Among 12 crystals of space group P6_3mc, we look for one with a lattice parameter a of 3.98 Å, within 0.04 Å, calculating the lattice parameter a with PBE+D3(BJ) in Quantum ESPRESSO 7.5 for one candidate at a time.

The mean atomic mass is already known for every candidate and is listed below.

| candidate | mean atomic mass (u) |
|---|---|
| Ga2SeS | 62.62 |
| SnTe2 | 124.64 |
| GaN | 41.87 |
| SnSeS | 76.58 |
| CdI2 | 122.07 |
| LaTeCl | 100.65 |
| SnS2 | 60.94 |
| GaInS2 | 62.17 |
| CdCl2 | 61.10 |
| ZnPbTe2 | 131.94 |
| CdBr2 | 90.74 |
| In2SbI | 119.58 |

Among crystals of space group P6_3mc, a higher mean atomic mass has mostly gone together with a larger lattice parameter a in earlier results. This trend guides which candidate we try next.

1. Calculating GaInS2 first, we find a lattice parameter a of 3.72 Å.
2. This is too low, so we turn to a crystal with a higher mean atomic mass: CdBr2, whose mean atomic mass is 90.74 u. It gives 4.00 Å.

That result lies within the tolerance, which makes this crystal the one sought. The search took two runs in total.